## Choice of a crystal among crystals that contain silver by effective hole mass

Of 8 crystals that contain silver, one is sought whose effective hole mass comes to 0.631 mₑ, within 0.040 mₑ. Each candidate is calculated in turn with HSE06 in the unnamed plane-wave code. From earlier calculations, the candidates have the following values of band gap:

```json
[
  {"candidate": "LiCdAgSiS4 (I-4)", "band gap (eV)": 2.8},
  {"candidate": "CdAg2GeTe4 (I-42m)", "band gap (eV)": 0.6},
  {"candidate": "In3AgAs2Se2 (P-4m2)", "band gap (eV)": 0.5},
  {"candidate": "Al6Ag2As3PTe4 (Fmm2)", "band gap (eV)": 1.5},
  {"candidate": "CdCuAgGeTe4 (I-4)", "band gap (eV)": 0.6},
  {"candidate": "Ca2GaAgTe4 (I-42m)", "band gap (eV)": 2.1},
  {"candidate": "Ag3P (ReO3 type)", "band gap (eV)": 2.0},
  {"candidate": "CdAgAuSiS4 (I-4)", "band gap (eV)": 1.7}
]
```

Among crystals that contain silver, a larger band gap has mostly gone with a larger effective hole mass in earlier results, and the search uses this as a guide. For the first candidate, LiCdAgSiS4, the effective hole mass comes out as 1.085 mₑ. The result is too high. A crystal with a smaller band gap follows, Ag3P at 2.0 eV, and gives 0.652 mₑ. This is the crystal that was looked for, and the search stops here.